**Finding the biaxial strain in the (0001) plane that gives Hf3N2 (R-3m) the required density**

To find the biaxial strain in the (0001) plane that gives Hf3N2 (R-3m) a density of 13.41 g/cm³ (within 0.04 g/cm³), we ran a series of r2SCAN calculations in VASP. For this question, the choice is limited to -2, -1, 0, +1 and +2 %, since those are the only settings at which runs are possible.

The first run, at 0 %, gives 13.61 g/cm³.

The current value is too high, and stretching a crystal usually lowers its density. This points to +2 % as the next setting. The run gives 13.24 g/cm³.

A straight line through the last two runs reaches the target at about +1.1 %. The nearest available setting is +1 %, which gives 13.42 g/cm³.

This falls inside the tolerance, so no further runs are needed. In total the search took three runs.